Target mean nearest-neighbour distance in crystals that contain nickel

Which of 13 crystals that contain nickel has a mean nearest-neighbour distance of 2.48 Å, within 0.01 Å? We calculate the mean nearest-neighbour distance for one candidate at a time with PBEsol in GPAW 26.7.0.

Known mean atomic mass of each candidate:

```
candidate   structure  mean atomic mass (u)
NiPtSi          I-4m2                  94.0
NiAuSnBi         P3m1                 145.8
Ti2NiCN2         P3m1                  32.4
Fe3CoNiPt        P4mm                  80.0
LaNi2P2        I4/mmm                  63.6
Co3NiCu3Ag      P-6m2                  66.8
Ta2NiPtSi2     P2_1/m                 112.0
CoNiSiGe         Pmmm                  54.6
Al4NiPt3           R3                  94.0
Al3NiCu2        P-3m1                  44.5
Ga3Ni2          P-3m1                  65.3
NiRh5           P-6m2                  95.5
NiW            P4/mmm                 121.3
```

The search relies on a rule for crystals that contain nickel. From earlier results, those with a higher mean atomic mass mostly show a larger mean nearest-neighbour distance.

The search begins with Al4NiPt3, which gives 2.51 Å. The result is above the target. Next is Fe3CoNiPt, whose mean atomic mass is lower, at 80.0 u. It gives 2.48 Å. This is the crystal the search looked for.